Using PET-OMat-S+D3(BJ) in UPET 0.3.1, the bulk modulus is calculated for one candidate after another, in order to find which of 11 crystals of space group P3m1 reaches 139.9 GPa within 5.0 GPa. Earlier calculations provide the mean nearest-neighbour distance for every candidate, as shown below.

| candidate | mean nearest-neighbour distance (Å) |
|---|---|
| AlGa2In3N6 | 1.998 |
| NaLi5Bi2 | 2.773 |
| AlGa2In3P6 | 2.418 |
| AlGa2In3As6 | 2.520 |
| ZnPbI4 | 3.044 |
| LuCuBiI | 2.700 |
| Ga4In2Sb3As3 | 2.549 |
| Si4Se7S | 2.415 |
| CdZnS2 | 2.384 |
| CdHgS2 | 2.547 |
| GaInN2 | 2.004 |

Among crystals of space group P3m1, the bulk modulus has in earlier results mostly fallen as the mean nearest-neighbour distance rises, and the search is guided accordingly.

The search begins with ZnPbI4. Its bulk modulus is calculated to be 15.8 GPa. Since the value is too low, a candidate with a smaller mean nearest-neighbour distance is chosen, namely GaInN2 (2.004 Å). The calculation gives 143.3 GPa. The result matches the target of 139.9 GPa within the tolerance, so this crystal is the one looked for, found after two runs.